At which strain along [010] under uniaxial stress does the mean nearest-neighbour distance of GaIn2Sb3 (Imm2) reach 2.711 Å, within 0.001 Å? This question is answered by calculations with PBEsol in GPAW 26.7.0. Each run must use one of the following settings: -0.8, 0, +0.8 and +1.6 %.

At +0.8 %, the calculation yields 2.707 Å.

Because the current value is too low and stretching a crystal usually moves its atoms apart, the setting is moved accordingly. The run at +1.6 % gives 2.711 Å.

This result lies within the tolerance of the target, and the search ends here.